Among 13 crystals that contain zinc, a crystal with a formation energy of -2.904 eV/atom, within 0.100 eV/atom, is sought. Calculations with PBE+U in VASP are carried out for one candidate after another. The mean atomic mass of each candidate is already known and is listed below.

```
candidate,structure,mean atomic mass (u)
VZn2P2O9,I4cm,27.69
Zn4GaCoO7,P6_3/mmc,38.63
GdMg4Zn2Al6,Immm,42.09
Eu2Zn3Ga2Cu12,R-3m,73.79
ZnGaCoO4,Imma,36.86
EuZn3Sn8,I4_1/amd,108.15
EuZnPd,Pnma,107.92
Eu3Zn10Rh,Pmmm,86.61
Y2ZnCrO6,P2_1/c,39.12
Na2ZnFeF7,Ima2,27.29
SrGd2ZnSe5,I4/mcm,95.82
Mn2ZnCo2O8,C2,32.39
ZnCrAgF6,P4_2nm,37.69
```

The choice was guided by earlier results for crystals that contain zinc, in which the formation energy is mostly higher where the mean atomic mass is higher.

1. The first candidate is Eu3Zn10Rh, and its formation energy comes out as -0.220 eV/atom.
2. With the result too high, Na2ZnFeF7 is taken next, as its mean atomic mass of 27.29 u is lower. It gives -2.804 eV/atom.

The target -2.904 eV/atom is thereby met, so this crystal was taken as the one looked for.